Pressure needed for a target density in MnCuO2 (P-1)

At which pressure does MnCuO2 (P-1) have a density of 5.407 g/cm³, within 0.010 g/cm³? To be answered by CHGNet 0.3.0 calculations in the chgnet package. Runs are available only at 0, 1.5, 3 and 4.5 GPa.

Run 1, at 0 GPa: 5.145 g/cm³. 3 GPa was chosen next because pressure raises the density and the value so far is too low. It gives 5.327 g/cm³.

From a linear fit to the last two runs, target near 4.3 GPa. Closest setting 4.5 GPa gives 5.413 g/cm³. This is within the tolerance around the target of 5.407 g/cm³, so the search ends here after three runs.